### Finding the strain along [100] under uniaxial stress that gives Ni3Cu3Sn2 (Pm) a chosen uniaxial stress

We want the strain along [100] under uniaxial stress at which Ni3Cu3Sn2 (Pm) has a uniaxial stress of 1.146 GPa, with a tolerance of 0.200 GPa. Each run is a PBEsol calculation in the unnamed code. For this question, the set of allowed settings is fixed: -2, -1, +1 and +2 %.

At +2 %, the first run gives 2.140 GPa.

The next run uses +1 % and gives 1.112 GPa. This choice follows from two facts: the value so far is too high, and more stretching needs more tensile stress.

This is within the tolerance, so the search ends.

If we interpolate between the runs, the setting for exactly 1.146 GPa is about +1.03 %.